Using tblite with GFN1-xTB, we look for the biaxial strain in the (0001) plane at which the in-plane stress of In5AsP4 (R3m) comes to 3.002 GPa, to within 0.300 GPa. Runs are possible only at -3, -1.5, +1.5 and +3 %.

Starting at −3 % yields −3.540 GPa. It is known that more stretching needs more tensile stress. With the current value too low, that points to +1.5 %, and the run there gives 1.627 GPa. From the last two results, a straight line suggests roughly +2.7 %. The nearest choice is +3 %, which gives 3.183 GPa. The target of 3.002 GPa is met within the tolerance, and the search is complete after three runs.

All runs described above are listed below in the order in which they were made.

```
strain (%)  in-plane stress (GPa)
−3                         −3.540
1.5                         1.627
3                           3.183
```